The question is which of 8 crystals that contain tantalum has a formation energy of -1.02 eV/atom, within 0.03 eV/atom. I calculated the formation energy for one candidate at a time, with PET-OMat-S in UPET.

Earlier calculations give the mean nearest-neighbour distance of each candidate. Here they are:

| candidate | structure | mean nearest-neighbour distance (Å) |
|---|---|---|
| Ta4RuN5 | P-6m2 | 2.196 |
| ScTaC2 | P6_3/mmc | 2.257 |
| Ta2NbRu3 | P4/mmm | 2.707 |
| Ta3ZnGa | Cmmm | 2.568 |
| Ta2NbGe3 | P-3m1 | 2.632 |
| TaNiSi4 | R-3m | 2.372 |
| TaV2N3 | I4/mmm | 2.034 |
| TaSi2 | P6_422 | 2.586 |

Earlier results tell us something about crystals that contain tantalum. When the mean nearest-neighbour distance is larger, the formation energy is mostly higher too. I relied on that.

I started with Ta4RuN5, which gives -0.78 eV/atom. The value is too high. Next came TaV2N3, with a smaller mean nearest-neighbour distance of 2.034 Å. That gives -1.03 eV/atom. So this is the crystal that meets -1.02 eV/atom.